# Target net spin moment per atom for Mn3Fe5 (Cmm2): search over pressure

The pressure is sought at which Mn3Fe5 (Cmm2) has a net spin moment per atom of 1.512 μB, to within 0.004 μB. The net spin moment per atom is calculated with PBEsol using VASP 6.6.1. Calculations are available only at the following settings: 0, 3, 6, 9 and 12 GPa.

At 0 GPa, the first run yields 1.602 μB. The first run used the extreme setting at one end of the available range, and its value was already too high. Only settings on one side of it could therefore bring the value down, and the next run used 6 GPa, which gave 1.551 μB. Not far enough yet, though in the right direction. At 9 GPa, further along, the result is 1.531 μB. From a straight line through the two latest runs, the target lies at about 11.8 GPa. The nearest setting available is 12 GPa. It gives 1.514 μB. This meets the target within the tolerance. In total, four runs were needed.

All runs are collected in the following table in the order of execution.

```
pressure (GPa)	net moment per atom (μB)
0	1.602
6	1.551
9	1.531
12	1.514
```